# Finding a crystal with a given substitution energy among chlorine-doped crystals

Which of 17 chlorine-doped crystals has a substitution energy of 4.51 eV, within 0.20 eV? We calculate the substitution energy one candidate at a time with SevenNet-0 in SevenNet.

Known values of the change in volume per atom, taken from earlier calculations, are given for all candidates in the table.

\begin{tabular}{lrrr}
\hline
candidate & crystal structure & defect & change in volume (\%) \\
\hline
KO & P-62m & Cl-doped, cell of 36 atoms & 7.4 \\
MgSb2O6 & P4\_2/mnm & Cl-doped, cell of 36 atoms & 4.1 \\
Ca3PbF8 & Pm-3m & Cl-doped, cell of 24 atoms & 4.9 \\
MgZnO2 & R-3m & Cl-doped, cell of 28 atoms & 6.0 \\
Ti4CN3 & R-3m & Cl-doped, cell of 32 atoms & 2.1 \\
ZnCdO2 & R3m & Cl-doped, cell of 28 atoms & 3.8 \\
HgS & zinc blende & Cl-doped, cell of 32 atoms & 1.4 \\
YTaO4 & P2/c & Cl-doped, cell of 24 atoms & 8.7 \\
SrSnO3 & Imma & Cl-doped, cell of 40 atoms & 4.0 \\
Zn6SeS5 & P3m1 & Cl-doped, cell of 48 atoms & 0.6 \\
BaZrO3 & I4/mcm & Cl-doped, cell of 30 atoms & 3.6 \\
Ga3InCd2O8 & R-3m & Cl-doped, cell of 28 atoms & 4.3 \\
Cd4HgS5 & R3m & Cl-doped, cell of 30 atoms & 1.5 \\
Ba2I2O & Ibam & Cl-doped, cell of 50 atoms & 2.0 \\
Li2Se & antifluorite & Cl-doped, cell of 48 atoms & 1.4 \\
Zn2CdS3 & I-4m2 & Cl-doped, cell of 30 atoms & 1.0 \\
La2O3 & C2/m & Cl-doped, −4.5\% biaxial strain in the (11-20) plane, cell of 25 atoms & 2.0 \\
\hline
\end{tabular}

For chlorine-doped crystals, earlier results mostly pair a larger change in volume per atom with a higher substitution energy. Candidates are picked with this in mind. For Cl-doped Cd4HgS5, the first candidate, the result is -0.81 eV. With the result too low, we turn to Cl-doped YTaO4, which has a larger change in volume per atom (8.7 %). Result: 4.44 eV. Here the search ends, since this is the crystal that was looked for.